The maximum zone-centre phonon frequency without LO shift of ScGaN2 (P3m1) depends on the biaxial strain in the (11-20) plane. Target: 610.02 cm⁻¹, tolerance 1.00 cm⁻¹. Each run is a PBE calculation in VASP. We can run at -2, -1, 0, +1 and +2 % and at no other setting.

Run 1 at 0 % gives 601.24 cm⁻¹. That is too low. One run does not show which way to go, so a second run is made at -2 %. It gives 610.39 cm⁻¹. The target was 610.02 cm⁻¹. This result is within the tolerance, so the search stops.